To see where the maximum zone-centre phonon frequency without LO shift of BN (P6_3/mmc) comes to 1300 cm⁻¹ within 3 cm⁻¹, I varied the strain along [11-20] under uniaxial stress and calculated each case with GFN1-xTB in tblite 0.8.0. Runs are possible only at -2.4, -1.6, -0.8 and 0 %.

Starting at 0 %, I got a value of 1255 cm⁻¹. The value from my first run was too low, and that run had used the last setting available in that direction. That left one side only, so I tried −1.6 % and got 1299 cm⁻¹. This meets the target of 1300 cm⁻¹ within the tolerance, and I ended the search after two runs.